**Screening films with (11-20) faces for a target surface energy**

The task is to find, among 9 films with (11-20) faces, a crystal whose surface energy is 1.73 J/m² within 0.02 J/m². We use EAM in LAMMPS 22 Jul 2025 and calculate one candidate after the other. The following table shows the mean nearest-neighbour distance for all candidates, known from earlier calculations.

```
candidate	crystal structure	film	mean nearest-neighbour distance (Å)
Al3Ni(11-20)	R-3m	8.4 Å	2.5407
Al3Ag(11-20)	P-6m2	4.3 Å	2.7337
Al3Ni2(11-20)	P-3m1	4.0 Å	2.4615
AlCuAg2(11-20)	P3m1	8.5 Å	2.6630
AgAu2(11-20)	P-3m1	5.8 Å	2.7372
Ti(11-20)	P6/mmm	4.6 Å	2.8139
ZrAl(11-20)	WC type	6.1 Å	2.9478
Ni(11-20)	hcp	5.0 Å	2.4593
AlAg(11-20)	R-3m	10.2 Å	2.7877
```

For films with (11-20) faces, a larger mean nearest-neighbour distance mostly goes with a lower surface energy, according to earlier results. This helps us decide which candidate to try. Starting with Ni(11-20), we get a surface energy of 2.03 J/m². The result is above the target. We therefore pick a crystal with a larger mean nearest-neighbour distance, AlCuAg2(11-20) (2.6630 Å), and get 1.20 J/m². Fitting a straight line through the last two results, the target lies near a mean nearest-neighbour distance of 2.5329 Å. So we try Al3Ni(11-20), with a mean nearest-neighbour distance of 2.5407 Å, and obtain 1.28 J/m². The value is too low, so we choose Al3Ni2(11-20), which has a smaller mean nearest-neighbour distance of 2.4615 Å. The calculation gives 1.59 J/m². The search ends here without a hit. The rule that guided it, combined with what we computed, points to a mean nearest-neighbour distance somewhere from 2.4593 Å to 2.4615 Å. There is no untried candidate in that interval, so we stop. For the record, the closest result was the one for Al3Ni2(11-20), at 1.59 J/m².